We want to find the strain along [0001] under uniaxial stress at which AlN (wurtzite) has a maximum zone-centre phonon frequency without LO shift of 718.8 cm⁻¹, to within 0.5 cm⁻¹. The calculations use PBEsol in Quantum ESPRESSO 7.5. In this set of calculations, runs are possible at -0.5, 0, +0.5 and +1 % and nowhere in between.

A first run at +1 % comes out at 708.4 cm⁻¹.

We started at the edge of the range and landed too low. From here the search can only go one way, so we try +0.5 %. This gives 712.0 cm⁻¹.

The last two runs, joined by a straight line, point to roughly -0.44 %. We take -0.5 %, the nearest option, which gives 718.7 cm⁻¹.

This is within the tolerance, and no further runs are needed.